### Finding the biaxial strain in the (001) plane at which Al7As6P (Imm2) reaches a target in-plane stress

This section seeks the biaxial strain in the (001) plane that brings the in-plane stress of Al7As6P (Imm2) to 0.600 GPa, within 0.100 GPa. The calculations are done with PET-OMat-S in UPET 0.3.1. Within this work, runs are possible at -1, -0.5, +0.5 and +1 % and at no other settings.

Starting at -1 %, the calculation gives -1.118 GPa. It is known that more stretching needs more tensile stress. With the present value too low, the next run therefore uses +0.5 %, which yields 0.544 GPa. Since this result is close enough to the target of 0.600 GPa, the search ends.